The question for TaNb2N3 (Pmn2_1) is at which biaxial strain in the (001) plane its mean nearest-neighbour distance reaches 2.2148 Å, within 0.0010 Å. We are answering it with r2SCAN calculations in VASP. For now, the set of settings we can run is limited to -1.6, -0.8, 0, +0.8 and +1.6 %.

Starting from +0.8 %, we get 2.2285 Å. Our current value is too high, and stretching a crystal usually moves its atoms apart. That tells us which side to search, so the next setting was 0 %, giving 2.2234 Å.

Following a straight line through the last two runs, the target should be near −1.35 %. At −1.6 %, the nearest setting available, we get 2.2024 Å. The linear estimate from the two most recent runs is about −0.66 %, so we went to the nearest available setting, −0.8 %. That gives 2.2144 Å. We are now within the tolerance of the target, so no further runs are needed. In total the search took four runs.

Below is the complete list of runs, kept in the order they were made.

```
strain (%)	mean nearest-neighbour distance (Å)
0.8	2.2285
0	2.2234
-1.6	2.2024
-0.8	2.2144
```